### A target mean nearest-neighbour distance among crystals that contain niobium

Goal: among 11 crystals that contain niobium, one with a mean nearest-neighbour distance of 2.264 Å, within 0.020 Å. The mean nearest-neighbour distance is calculated per candidate with CHGNet 0.3.0 in the chgnet package. For guidance we use the mean atomic mass, which is known for all candidates:

| candidate | structure | mean atomic mass (u) |
|---|---|---|
| Nb2CO | P-6m2 | 53 |
| Nb7Ni6 | R-3m | 77 |
| NbP | I4_1md | 62 |
| TaNbO4 | Pmmm | 56 |
| NbInO4 | P2/c | 45 |
| Ba2NbBiO6 | P4/mmm | 67 |
| NbMoO5 | I4mm | 38 |
| LaNbO4 | I4_1/a | 49 |
| NbVIr2O8 | Immm | 55 |
| TaNbO5 | P2_1/m | 51 |
| TaNbO4 | Cmmm | 56 |

For crystals that contain niobium, earlier results link a higher mean atomic mass to a larger mean nearest-neighbour distance in most cases. The choice of candidates follows this rule.

First we calculate TaNbO5: the mean nearest-neighbour distance is 1.951 Å. This is too low, so the next candidate has a higher mean atomic mass: Ba2NbBiO6, with 67 u. It gives 2.281 Å. The result matches the target of 2.264 Å, so this is the crystal sought. The search ends after two runs.